Using VASP with PBE+D3(BJ), the density of states near the Fermi level is calculated for one candidate at a time, to find which of 13 sheets that contain nitrogen has a value of 0.225 states/eV per atom, within 0.010 states/eV per atom.

From previous calculations, the mean nearest-neighbour distance is known for all of the candidates. These values are collected in the table.

| candidate | form | mean nearest-neighbour distance (Å) |
|---|---|---|
| HfPbPN | 3 layers | 2.44 |
| TaIN | single layer | 2.36 |
| Y2BBr2N | 2 layers | 2.19 |
| NbWN2Cl2 | 2 layers | 2.18 |
| ZrTiTe2N | 3 layers | 2.48 |
| NiBBiN | 2 layers | 1.89 |
| VSbN2Cl2 | single layer | 2.24 |
| NbIN | parallel, I over I | 2.35 |
| NbBrN | 2 layers | 2.28 |
| NbWI2N2 | 2 layers | 2.31 |
| InPN2 | single layer | 1.81 |
| Bi3N4 | parallel, N over a deeper N | 2.31 |
| MgSe3N | 2 layers | 2.05 |

Previous results for sheets that contain nitrogen indicate that the density of states near the Fermi level is mostly higher where the mean nearest-neighbour distance is larger. This relation guided the search.

For the first candidate, NbBrN, the calculated density of states near the Fermi level is 1.168 states/eV per atom. The value is too high. The next choice is therefore InPN2, which has a smaller mean nearest-neighbour distance of 1.81 Å, and its result is 0.219 states/eV per atom. This matches the target of 0.225 states/eV per atom within the tolerance, so the search among the crystals ends here.